The goal is the biaxial strain in the (001) plane that brings the volume per atom of Na2PtH6 (Fm-3m) to 11.083 Å³, with a tolerance of 0.020 Å³. The runs use PBEsol in SIESTA. Only the settings 0, +1, +2 and +3 % are available for runs.

The first run, at 0 %, gives 10.635 Å³. The current result is too low, and stretching a crystal usually gives it more volume. The next run therefore uses +1 % and yields 10.780 Å³. A linear estimate from the last two runs puts the target near +3.1 %. We run at +3 %, the closest available setting, and obtain 11.072 Å³. This value falls within the tolerance, and the search concludes.